**Dependence of the volume per atom of AlN (rock salt) on biaxial strain in the (111) plane**

This section determines, by MEAM calculations in LAMMPS 22 Jul 2025, the biaxial strain in the (111) plane for which the volume per atom of AlN (rock salt) is 8.44 Å³, within 0.02 Å³. Runs are restricted to the settings -1.6, -0.8, 0, +0.8 and +1.6 %.

At 0 %, the first run yields 8.56 Å³. At this stage the result was too high. It is known that stretching a crystal usually gives it more volume. Accordingly, the search moved to −1.6 %, where the calculated value was 8.33 Å³. A straight line through the last two runs reaches the target at about −0.83 %. The nearest available setting, −0.8 %, gives 8.44 Å³. This satisfies the tolerance. In total the search comprised three runs.